**Finding the share of La replaced by Bi at which LaAlO3 (cubic perovskite) has the desired density**

The aim is to find the share of La replaced by Bi at which the density of LaAlO3 (cubic perovskite) comes to 7.80 g/cm³, within 0.10 g/cm³. Calculations with PBEsol in VASP 6.6.1 are used for this. Runs may be made at 0, 25, 50, 75 and 100 %. No other settings are possible.

A first run is made at 75 %. It gives 8.33 g/cm³.

As the value is above the target and one run cannot show the direction, the next run is at 50 %. The result is 7.76 g/cm³.

Since this is within the tolerance, the search is closed, having taken two runs in total.